### Finding the biaxial strain in the (001) plane that gives K2BaSi4 (Ima2) the wanted volume per atom

At which biaxial strain in the (001) plane does the volume per atom of K2BaSi4 (Ima2) reach 30.655 Å³, within 0.040 Å³? I ran PBE calculations in the unnamed plane-wave code to find out. Calculations were possible at -0.75, 0, +0.75 and +1.5 %, and at no other settings.

Starting point +0.75 %, result 31.136 Å³.

The value so far is too high. Since stretching a crystal usually gives it more volume, the next run goes to -0.75 %, which gives 30.628 Å³. This one is inside the tolerance, and the search ends with two runs.